The density of WSnO5 (Pm) depends on the pressure. Which pressure gives 7.347 g/cm³, within 0.050 g/cm³? PBEsol calculations in VASP are used to find out. Runs are available only at 0, 5, 10 and 15 GPa.

Starting at 15 GPa gives 7.578 g/cm³. So far the value is too high. The search moves to 5 GPa because pressure raises the density. Result: 7.041 g/cm³. By a straight line through the last two results, the target lies near 10.7 GPa. So the next run is at 10 GPa. It gives 7.316 g/cm³. This meets the target of 7.347 g/cm³. No further runs.